The biaxial strain in the (0001) plane at which the band gap of Sn4TeS7 (P3m1) equals 1.583 eV within 0.010 eV is sought. Calculations are carried out with HSE06+D3(BJ) in VASP. The crystal structures used here had been relaxed beforehand with r2SCAN+D3(BJ). Runs are possible at the following settings only: -1.5, 0, +1.5 and +3 %.

Starting at 0 %, the first result is 1.479 eV.
Because a single run gives no indication of how the setting should be changed to raise the value, a second run is performed at +3 %. The result is 1.583 eV.
This is within the tolerance around the target of 1.583 eV, and the search is ended after two runs.